This page tracks a search: what strain along [010] under uniaxial stress brings the volume per atom of YTaO4 (P2/c) to 12.67 Å³, to within 0.02 Å³? The calculations use PBE in VASP. Only -2, -1, 0, +1 and +2 % are available as settings for the runs.

We begin with 0 %, which gives 12.60 Å³. The current value is too low. Physics tells us that stretching a crystal usually gives it more volume. On that basis we pick +2 % next and get 12.76 Å³. Fitting a straight line to the last two runs puts the target near +0.9 %. We take +1 %, the closest setting, which yields 12.68 Å³. This meets the target of 12.67 Å³ within the tolerance, which ends the search after three runs.